## Screening crystals of space group P-6m2 that contain selenium for a prescribed band gap

Which of 8 crystals of space group P-6m2 that contain selenium has a band gap of 1.095 eV, within 0.030 eV? Candidates are calculated one at a time with HSE06@PBE in GPAW 26.7.0. The geometries used here come from an earlier relaxation with PBE+D3(BJ). For all candidates, the mean atomic mass is known in advance, as listed below.

| candidate | mean atomic mass (u) |
|---|---|
| W3MoSe8 | 106.6 |
| W2TeSe3 | 122.0 |
| WMoTe2Se2 | 115.5 |
| Ga4Se3S | 68.5 |
| Al4Se3S | 47.1 |
| WMoSe4 | 99.3 |
| Ga4SeS3 | 56.8 |
| WMo3Se8 | 92.0 |

Earlier results for crystals of space group P-6m2 that contain selenium show that those with a higher mean atomic mass mostly have a smaller band gap. This guides the choice among the candidates.

The search starts with WMoSe4, which gives 1.199 eV.

Too high a result calls for a higher mean atomic mass. The candidate W3MoSe8, at 106.6 u, gives 1.221 eV.

Contrary to the expected trend, W3MoSe8 lies further from the target. The mean atomic mass alone does not decide the outcome. Since the value is too high, WMoTe2Se2 is taken next for its higher mean atomic mass of 115.5 u. The result is 1.088 eV.

The result agrees with the target of 1.095 eV within the tolerance. This crystal is the one looked for.